# Screening crystals of space group P3m1 for a target maximum zone-centre phonon frequency without LO shift

Calculations with PET-MAD-S 1.6 in UPET were run on one candidate at a time to find which of 10 crystals of space group P3m1 had a maximum zone-centre phonon frequency without LO shift of 510.50 cm⁻¹, within 10.00 cm⁻¹. Earlier calculations had already given mean nearest-neighbour distance for every candidate. These values are listed below.

| candidate | mean nearest-neighbour distance (Å) |
|---|---|
| MgZrN2 | 2.0804 |
| InBSb2 | 2.4279 |
| Nb2Mo2P3C | 2.3941 |
| MgHgS2 | 2.4930 |
| Mg2PBr | 2.5669 |
| GaBP2 | 2.0792 |
| Al4Sb3As | 2.5950 |
| Zr2VCN2 | 2.2011 |
| ZrHf2C2N | 2.2920 |
| Ta3WC2 | 2.1659 |

In earlier results for crystals of space group P3m1, a lower maximum zone-centre phonon frequency without LO shift was mostly found where the mean nearest-neighbour distance was larger. This trend guided the search.

For the first candidate, Mg2PBr, the calculated maximum zone-centre phonon frequency without LO shift was 333.22 cm⁻¹.

The result was below the target, so the next candidate had a smaller mean nearest-neighbour distance. This was ZrHf2C2N (2.2920 Å), which gave 635.10 cm⁻¹.

A straight line through the last two results put the target at a mean nearest-neighbour distance of about 2.4055 Å. Of the remaining candidates, Nb2Mo2P3C came nearest, with 2.3941 Å, and it gave 513.76 cm⁻¹.

This crystal was within the tolerance of the target, and the search ended after three runs.